The aim was to find the biaxial strain in the (11-20) plane that brings the strain normal to the plane of AuPd (R-3m) to 4.10 %, within a tolerance of 0.30 %, on the basis of PBEsol calculations carried out in VASP. Runs can be carried out only at -3, -1.5, +1.5 and +3 %, with no intermediate settings.

A first calculation at −1.5 % gives a value of 1.87 %.

So far the value is too low. It is known that a crystal that is stretched in a plane usually gets thinner across it, and the search therefore continues with −3 %, for which we obtain 4.25 %. The result lies close enough to 4.10 % to fall within the tolerance, and no further runs are needed.